# Searching among crystals of three elements for a chosen isotopically pure lattice thermal conductivity at 300 K

This search asks which of 13 crystals of three elements reaches an isotopically pure lattice thermal conductivity at 300 K of 12 W/(m K), with a tolerance of 1 W/(m K). The calculations use PET-OMat-S in UPET 0.3.1 and treat the candidates one by one. The table below lists the transverse speed of sound of all candidates, taken from calculations done earlier.

| candidate | structure | transverse speed of sound (km/s) |
|---|---|---|
| InAlN2 | R-3m | 4.2 |
| Li8Se3S | Pm-3m | 3.1 |
| YNiBi | half-Heusler | 2.4 |
| In2Se2S | Imm2 | 1.6 |
| AlGa2Sb3 | I-4m2 | 2.5 |
| RbLiSe | P4/nmm | 2.0 |
| Ga6Sb5P | Pmm2 | 2.4 |
| GaAlSb2 | R3m | 2.5 |
| MgHgS2 | I-42d | 1.9 |
| ScAlN2 | P3m1 | 4.3 |
| ScAlN2 | R-3m | 5.8 |
| Li6SeS2 | I4/mmm | 3.7 |
| GaBO3 | R-3c | 4.5 |

To choose among the candidates, we rely on earlier results for crystals of three elements. In those, a higher transverse speed of sound has mostly been accompanied by a higher isotopically pure lattice thermal conductivity at 300 K.

1. To get started, we calculate Li6SeS2 and obtain 6 W/(m K).
2. Since the result is too low, the next candidate should have a higher transverse speed of sound. InAlN2, at 4.2 km/s, gives 9 W/(m K).
3. Estimate by straight line: transverse speed of sound ≈ 4.7 km/s. Next GaBO3 (4.5 km/s): 13 W/(m K).

Since this result falls within the tolerance, we have found the crystal that matches 12 W/(m K), after three runs.